At which isotropic strain does BeTe (rock salt) attain a volume per atom of 21.1 Å³, within a tolerance of 0.1 Å³? Calculations with r2SCAN in the unnamed code are used to answer this. Runs can be carried out at -0.86, 0, +2.55 and +2.9 % only.

An initial calculation at -0.86 % yields 18.9 Å³. The present value is too low. As a stretched lattice has more volume per atom, the appropriate next setting is 0 %. The calculation at this setting gives 19.4 Å³.

From the last two points, a linear estimate puts the target at roughly +2.92 %. Using +2.9 %, the nearest available setting, the calculation gives 21.1 Å³. As this lies within the tolerance, the search terminates here.